The aim is to find, among 14 crystals of two elements, a crystal whose density is 2.5 g/cm³ to within 0.5 g/cm³. Candidates are calculated one after another using TPSS in VASP.

Each candidate is listed below together with its known mean atomic mass.

| candidate | structure | mean atomic mass (u) |
|---|---|---|
| KSn2 | cubic Laves | 92.2 |
| Li2Te | antifluorite | 47.2 |
| GePb | zinc blende | 139.9 |
| AlAg | CsCl type | 67.4 |
| KZn2 | cubic Laves | 56.6 |
| MoSi2 | I4/mmm | 50.7 |
| AlRu | CsCl type | 64.0 |
| Au3W | Fm-3m | 193.7 |
| CO2 | Fd-3m | 14.7 |
| Cu2O3 | Pn-3m | 35.0 |
| Ge3Sn | P-3m1 | 84.1 |
| AgPt | CsCl type | 151.5 |
| SiSe2 | C222_1 | 62.0 |
| MgO | rock salt | 20.2 |

Among crystals of two elements, a higher mean atomic mass has in earlier results mostly gone together with a higher density. The search makes use of this tendency.

Li2Te is calculated first. Its density is 3.4 g/cm³.

Since the value exceeds the target, the next candidate has a lower mean atomic mass. This is Cu2O3 (35.0 u), which yields 5.7 g/cm³.

The value for Cu2O3 runs counter to the rule of thumb, moving away from the target. Mean atomic mass is therefore not the sole guide, and further candidates are considered. Being too high, the last result points to a lower mean atomic mass. CO2, with 14.7 u, is calculated next and gives 2.3 g/cm³.

Since the value is sufficiently close to the target of 2.5 g/cm³, this is the crystal that was being looked for. The search required three runs.